**Finding the biaxial strain in its plane that gives CdIBr (single layer) a chosen film height**

The target is a film height of 3.238 Å for CdIBr (single layer), within 0.005 Å, and the variable to adjust is the biaxial strain in its plane. Each run was a calculation with r2SCAN in VASP 6.6.1. It should be said that runs could only be carried out at -0.8, 0, +0.8 and +1.6 %, and no intermediate settings were considered.

Starting at 0 % gives a value of 3.267 Å. As the value is too high and the right direction is not yet known, the next run was at -0.8 %. It gives 3.297 Å. A straight line through the last two runs reaches the target at about +0.77 %. The nearest available setting is +0.8 %, which gives 3.236 Å. As this falls within the tolerance, no further runs were needed.

All the calculations mentioned so far are collected in the table below, in chronological order.

| strain (%) | height (Å) |
|---|---|
| 0 | 3.267 |
| -0.8 | 3.297 |
| 0.8 | 3.236 |